Out of 9 films that contain caesium, one is sought whose ionisation energy equals 5.221 eV within 0.040 eV. The ionisation energy is computed candidate by candidate with PBE in VASP. Before these calculations, all structures had been relaxed with PBEsol. The starting point is the band gap of each candidate, taken from earlier calculations. The table lists them.

| candidate | crystal structure | film | band gap (eV) |
|---|---|---|---|
| Cs2NaBr3(11-20) | P-3m1 | 9.5 Å | 3.883 |
| CsRbO2(100) | Imm2 | 10.5 Å | 0.889 |
| Cs3I2Br(100) | Cmmm | 15.7 Å | 3.399 |
| Cs2TiCl6(111) | Fm-3m | 5.9 Å | 2.402 |
| CsBSe3(001) | P2_1/c | 11.8 Å | 1.568 |
| CsCl(110) | rock salt | 7.3 Å | 3.964 |
| Cs2BrCl(11-20) | R-3m | 7.5 Å | 3.730 |
| CsI(001) | rock salt | 15.3 Å | 3.975 |
| CsBr(110) | CsCl type | 9.0 Å | 3.880 |

Earlier work on films that contain caesium links the band gap to the ionisation energy. Where the band gap is larger, the ionisation energy is mostly higher as well. This guides the selection.

1. For the first candidate, CsI(001), the ionisation energy is 5.434 eV.
2. Since the result is too high, a candidate with a smaller band gap is chosen. Cs2BrCl(11-20) has a band gap of 3.730 eV and gives 5.215 eV.

With this result the sought crystal is found. The search is complete.